# Finding the share of Ge replaced by Si that gives PdPtGe2 (Pmc2_1) a chosen density

For PdPtGe2 (Pmc2_1), a density of 11.107 g/cm³ is targeted, with a tolerance of 0.060 g/cm³. The share of Ge replaced by Si is varied, and each setting is calculated with MACE-MPA-0 in MACE. Each calculation must use one of the settings 0, 25, 50, 75 and 100 %. Settings outside this list are not available.

The first run, at 25 %, gives 10.876 g/cm³. Since the value is too low and one run gives no direction, the next run is at 75 %. It yields 10.264 g/cm³. The last two runs suggest, by a linear estimate, a setting of about 6 %. The closest available one is 0 %. It gives 11.145 g/cm³. The target was 11.107 g/cm³, and this result lies within the tolerance. The search therefore ends.